At what biaxial strain in the (001) plane does WO3 (P-42_1m) have a density of 6.808 g/cm³, within 0.009 g/cm³? This is determined by calculation, using PET-OMAD-S in UPET 0.3.1. The settings that can be calculated are -1.2, 0, +1.2 and +2.4 %. Values in between cannot be run.

Starting at −1.2 %, the value obtained is 6.978 g/cm³. With the current result too high, the search moves to 0 %, because stretching a crystal usually lowers its density. The new value is 6.907 g/cm³. On a linear estimate the target lies at roughly +1.7 %, so the next run was at +1.2 %. It gives 6.848 g/cm³. A straight line through the last two runs reaches the target at about +2.0 %. The nearest available setting is +2.4 %, which gives 6.804 g/cm³. The result is within tolerance of the target of 6.808 g/cm³, and the search closes here.